# The biaxial strain in the (001) plane at which ZnAlGaO4 (Imma) reaches a target minimum direct gap

We searched for the biaxial strain in the (001) plane at which the minimum direct gap of ZnAlGaO4 (Imma) equals 3.25 eV to within 0.01 eV. All runs used PBE+D4 as implemented in CP2K. The crystal structures had been relaxed beforehand with a different method, PBEsol. The calculations are limited to -0.5, 0, +0.5 and +1 %.

We started at 0 % and obtained 3.28 eV.

The result exceeded the target. A second run at +1 % was needed to see which way to move, and it gave 3.22 eV.

Drawing a straight line through the last two results gives about +0.50 % for the target. The closest setting available, +0.5 %, gave 3.25 eV.

This lies within the tolerance of the target value. No further runs are needed.

All runs are collected in the following table in chronological order.

| strain (%) | minimum direct gap (eV) |
|---|---|
| 0 | 3.28 |
| 1 | 3.22 |
| 0.5 | 3.25 |